**Locating the pressure at which TiC (rock salt) attains a given elastic constant C11**

For TiC (rock salt), the pressure is sought at which the elastic constant C11 equals 655.70 GPa to within 5.00 GPa. The calculations employ PBEsol and were run in VASP. Calculations can be carried out only at the following settings: 0, 3, 6 and 12 GPa.

The initial run was made at 0 GPa and produced 555.73 GPa.

The starting setting was the most extreme one available. Its value fell short of the target. Settings on the far side do not exist, so the search moved the other way. With 6 GPa, the value is 608.06 GPa.

A linear estimate from the last two results places the target at about 11.5 GPa. The run was made at 12 GPa, the closest setting available, and yielded 658.97 GPa.

This value agrees with the target of 655.70 GPa within the tolerance, and the search ends here.